Our task is to find, among 11 crystals that contain lithium, a crystal with a formation energy of 0.38 eV/atom, within 0.09 eV/atom. Each candidate gets its own PBE calculation in VASP. We already know the mean atomic mass of every candidate, so we list it here:

| candidate | mean atomic mass (u) |
|---|---|
| Li2Co3SbO8 (R-3m) | 31.46 |
| Li2AlAuN2 (Pmn2_1) | 44.31 |
| CaLi2Si2O6 (R-3) | 18.74 |
| SrLi4Pb3N4 (I-42m) | 66.08 |
| Ca2LiBiO4 (P4/mmm) | 45.01 |
| Li2TaOsO6 (R3) | 48.11 |
| Li2BrF (Pmmn) | 28.20 |
| LiMnPO4 (Pnma) | 22.41 |
| LiCuCl2 (P4/mmm) | 35.35 |
| LiZrTa (P6_3/mmc) | 93.04 |
| Li2MgCd (Heusler) | 37.65 |

Here the mean atomic mass helps us. For crystals that contain lithium, earlier results show that a higher mean atomic mass mostly means a higher formation energy, so we pick candidates accordingly.

First up is Li2AlAuN2. It comes out at -0.41 eV/atom.

That lands too low. We choose SrLi4Pb3N4, which has a higher mean atomic mass of 66.08 u, and get 0.02 eV/atom.

The linear estimate from our last two results points to a mean atomic mass of about 84.31 u. We take LiZrTa, nearest at 93.04 u, and get 0.34 eV/atom.

That matches what we want, so this crystal is our answer.